At which share of Ga replaced by Al does the band gap of Ga4In2As3P3 (Cm) reach 0.31 eV, within 0.05 eV? We answered this with calculations using PBEsol in VASP. The available runs are restricted to 0, 12.5, 62.5, 75 and 100 %, and intermediate settings were not computed.

The first run, at 100 %, gives 1.13 eV. With the first run at an extreme setting giving too high a value, there was only one way to go, and 75 % was run next, giving 0.77 eV. The last two runs, joined by a straight line, suggest roughly 43 %, and the nearest setting we could use, 62.5 %, yields 0.63 eV. By a linear estimate from the last two results the target lies near 34 %, so the next run was at 12.5 %, the closest available, giving 0.31 eV. This is within the tolerance, which ends the search after four runs.